Here we look for a crystal with a band gap of 1.457 eV, within 0.060 eV, among 13 crystals that contain gallium. One candidate at a time is calculated with revPBE using FLEUR. One detail to keep in mind is that the crystal structures were relaxed with PBEsol before these calculations were made. The following table shows the mean atomic mass of each candidate, known in advance.

<table>
<tr><th>candidate</th><th>mean atomic mass (u)</th></tr>
<tr><td>AlGaCu2O4 (P-3m1)</td><td>36.0</td></tr>
<tr><td>Y3Sc2GaN6 (P3m1)</td><td>42.5</td></tr>
<tr><td>Ga2InAsP2 (P3m1)</td><td>65.2</td></tr>
<tr><td>GaInSb2 (P-4m2)</td><td>107.0</td></tr>
<tr><td>GaInSb2 (Cm)</td><td>107.0</td></tr>
<tr><td>Al2Ga3InP6 (P-4m2)</td><td>47.0</td></tr>
<tr><td>GaInBi2 (P-4m2)</td><td>150.6</td></tr>
<tr><td>NbGa3 (I4/mmm)</td><td>75.5</td></tr>
<tr><td>GaInAs2 (P-4m2)</td><td>83.6</td></tr>
<tr><td>Al2Ga3InN6 (P3m1)</td><td>38.5</td></tr>
<tr><td>GaInP2 (P-4m2)</td><td>61.6</td></tr>
<tr><td>GaInN2 (R3m)</td><td>53.1</td></tr>
<tr><td>Hf4AlGaC2 (P-6m2)</td><td>104.3</td></tr>
</table>

Since earlier results for crystals that contain gallium show that a higher mean atomic mass mostly comes with a smaller band gap, the mean atomic mass gives us a hint about where to look. Starting with GaInSb2 (P-4m2), the calculation yields 0.000 eV. Because the result is too low, we choose AlGaCu2O4, whose mean atomic mass of 36.0 u is lower. Its result is 1.398 eV. This crystal matches the target, which ends the search after two runs.